**Strain along [100] under uniaxial stress and the minimum direct gap of Ga2AsP (Cmm2)**

The task is to find the strain along [100] under uniaxial stress at which Ga2AsP (Cmm2) has a minimum direct gap of 1.05 eV, within 0.01 eV. The runs use PBEsol in VASP 6.6.1. Only the following settings are available: -3, -2, -1 and 0 %.

Start at 0 %. Result: 1.07 eV. A value that is too high at an end setting leaves one direction open. The search takes that direction. -2 % gives 1.01 eV. By a linear estimate the target lies near -0.7 %. The nearest setting available is -1 %. Result: 1.05 eV. That meets the tolerance, and the search stops after three runs.